Which of the 10 crystals that contain lithium reaches a minimum direct gap of 3.36 eV, within 0.20 eV? We answer this by calculating candidates one at a time with PBE+D3(BJ) in GPAW. We did not relax the structures with the same method. They had been relaxed with PBEsol before these calculations.

The following table lists the mean atomic mass of each candidate, known before the search.

<table>
<tr><th>candidate</th><th>mean atomic mass (u)</th></tr>
<tr><td>LiI (zinc blende)</td><td>67</td></tr>
<tr><td>NaLi2AgH8N4 (C2)</td><td>13</td></tr>
<tr><td>Li2SnPbI6 (P4/mmm)</td><td>110</td></tr>
<tr><td>LiAgSb2F12 (R-3m)</td><td>37</td></tr>
<tr><td>Li8SiO6 (P6_3cm)</td><td>12</td></tr>
<tr><td>LiI (CsCl type)</td><td>67</td></tr>
<tr><td>LiBiO3 (R-3c)</td><td>53</td></tr>
<tr><td>LiNO3 (R-3c)</td><td>14</td></tr>
<tr><td>LiAlH4 (I4_1/a)</td><td>6</td></tr>
<tr><td>LiInS2 (Pmmm)</td><td>46</td></tr>
</table>

Earlier results for crystals that contain lithium show that those with a higher mean atomic mass mostly have a smaller minimum direct gap. We use this to guide the choice of candidates. We started with Li8SiO6, which gives 4.69 eV. Too high. We therefore moved to a higher mean atomic mass and took LiAgSb2F12, with 37 u. It yields 1.84 eV. A straight line through the last two results puts the target at a mean atomic mass of about 24 u. Of the remaining candidates, LiNO3 (14 u) comes nearest, and it gives 3.45 eV. This crystal meets the target within the tolerance, so no further candidates were needed after three runs.